### Screening of crystals that contain oxygen for a target band gap

Sought: a crystal, out of 11 crystals that contain oxygen, whose band gap is within 0.1 eV of 2.5 eV. Method: revPBE+D3. Program: GPAW 26.7.0. One candidate per run. The crystal structures were relaxed beforehand with PBE. The following table gives the mean atomic mass, known beforehand, for every candidate.

```
candidate  structure  mean atomic mass (u)
Mg3ZnO4       P4/mmm                  25.3
Mg3ZnO4         C2/m                  25.3
SrAgOF        P4/nmm                  57.6
Zn2CuO3         P3m1                  40.4
SiGeO4        P2_1/c                  27.5
ZnIn4CdO8      F-43m                  54.6
MgZn2O3         P3m1                  33.8
In2O3           C2/m                  55.5
Mg3ZnO4        Pm-3m                  25.3
GeSnO4          Cmmm                  42.6
AlGaIn2O6         Cm                  42.2
```

Earlier results for crystals that contain oxygen show that those with a higher mean atomic mass mostly have a smaller band gap. This guides the choice of candidates.

Starting with Mg3ZnO4 (C2/m) gives 3.1 eV. Above target, so the next choice is MgZn2O3, with a higher mean atomic mass of 33.8 u. It yields 1.3 eV. A straight line through the last two results puts the target at a mean atomic mass of about 28.1 u. Of the remaining candidates, SiGeO4 comes nearest (27.5 u). It gives 2.5 eV. This is within the tolerance of the target, so this crystal is the one sought.